### Locating the pressure that yields a desired mean nearest-neighbour distance for SrF2 (fluorite)

At which pressure does the mean nearest-neighbour distance of SrF2 (fluorite) reach 2.485 Å, within 0.004 Å? We answer this with PET-MAD-S 1.6 calculations in UPET 0.3.1. Calculations are available only at 0, 2, 4, 6 and 8 GPa.

A first calculation at 0 GPa returns 2.509 Å. 4 GPa is chosen next because the value is too high and pressure usually brings the atoms closer together. This run gives 2.469 Å. Drawing a straight line through the last two results points to about 2.4 GPa. The run at 2 GPa, closest to this, gives 2.488 Å. No further adjustment is required, as this result meets the tolerance.

Below, the runs appear in the order in which they were made.

| pressure (GPa) | mean nearest-neighbour distance (Å) |
|---|---|
| 0 | 2.509 |
| 4 | 2.469 |
| 2 | 2.488 |